We look for a Debye temperature of 433.1 K, within 20.0 K, among 11 crystals of space group P-6m2. Each candidate gets its own PET-OMat-S calculation in UPET 0.3.1. For each candidate, the mean nearest-neighbour distance is known from earlier calculations. The table shows these values.

| candidate | mean nearest-neighbour distance (Å) |
|---|---|
| Ta2Nb3N5 | 2.236 |
| Cu2SnSb | 2.631 |
| TiMn6Al3As3 | 2.534 |
| Cr2AsP | 2.446 |
| Co9Mo | 2.470 |
| BaAl9FeNi | 2.534 |
| LiGd2ZnIn2 | 2.962 |
| Mn6InSn | 2.562 |
| Ni7Si4 | 2.311 |
| Nb5C2N3 | 2.254 |
| NbW2CN2 | 2.205 |

Earlier work on crystals of space group P-6m2 links mean nearest-neighbour distance to Debye temperature. A larger mean nearest-neighbour distance mostly comes with a lower Debye temperature. The choice of candidates follows this.

NbW2CN2 is calculated first and gives 620.8 K. Too high. Next comes Co9Mo, whose mean nearest-neighbour distance is larger at 2.470 Å. Its result is 440.5 K. This is within the tolerance. The search is complete.